The task is to find out at which biaxial strain in the (001) plane the strain normal to the plane of AlGa2As3 (Imm2) equals 1.139 %, within 0.200 %, using calculations with PET-OMAD-S+D3(BJ) in UPET. For this question, the runs are limited to -2, -1, +1 and +2 %. Other settings cannot be computed here.

At +2 %, the first calculation gives -2.172 %. Our result is too low, so we need to move the setting. We know that a crystal that is stretched in a plane usually gets thinner across it. That points us to -1 %, which gives 1.052 %. This result is within the tolerance, and we are done after two runs.